The share of Si replaced by Ge is sought at which the band gap of Si3N4 (P6_3/m) comes to 2.82 eV, within 0.10 eV. The band gap is calculated with PBEsol in Quantum ESPRESSO 7.5. Restriction: the setting is limited to 0, 16.7, 66.7, 83.3 and 100 %.

The first run is at 16.7 % and gives 3.99 eV.

The value is too high. One run does not give the direction, so a second run follows at 66.7 %: 2.88 eV. The result lies within the tolerance around the target 2.82 eV. The search stops after two runs.